# Search over thickness of a film with (100) faces for the target mean nearest-neighbour distance of CaLi2SiO4 (I-42m)

This search looks for the thickness of a film with (100) faces at which the mean nearest-neighbour distance of CaLi2SiO4 (I-42m) comes to 1.781 Å, within 0.001 Å, using PET-MAD-S 1.6+D3(BJ) in UPET. The available runs cover 5, 7.6, 10.1 and 12.6 Å and no other settings.

At 10.1 Å, the first calculation yields 1.785 Å. The value lies above the target. A single run gives no direction, so we try 5 Å next and obtain 1.769 Å. The next run goes to 7.6 Å, inside the interval from 5 Å to 10.1 Å that contains the target. It returns 1.781 Å. That is within the tolerance, which ends the search after three runs.

The table below gives each run in turn, in the order in which it was made.

```
thickness (Å)  mean nearest-neighbour distance (Å)
10.1                                         1.785
5                                            1.769
7.6                                          1.781
```